Adjusting shear strain between [001] and [010] to set the minimum direct gap of Si3GeC4 (Cm)

The question is at which shear strain between [001] and [010] the minimum direct gap of Si3GeC4 (Cm) equals 2.632 eV, to within 0.007 eV. It is answered by PBE calculations carried out in SIESTA 5.4.2. Structures used in these calculations had been relaxed with PBEsol. Runs are available only at the following settings: 0, +1.5, +3 and +4.5 %.

Starting at 0 %, the result is 2.769 eV. The first run used a setting at one end of the available range and gave a value above the target. Only settings on one side remain. The next run uses +1.5 % and gives 2.740 eV.

The last step went in the right direction but not far enough. The next run is at +3 %, further on, and gives 2.693 eV. From a linear estimate the target lies at about +4.9 %. At +4.5 %, the nearest available setting, the value is 2.636 eV. This value lies within the tolerance around the target of 2.632 eV, so the search stops here.

The following table lists the runs above in the order in which they were made.

\begin{tabular}{lr}
\hline
strain (\%) & minimum direct gap (eV) \\
\hline
0 & 2.769 \\
1.5 & 2.740 \\
3 & 2.693 \\
4.5 & 2.636 \\
\hline
\end{tabular}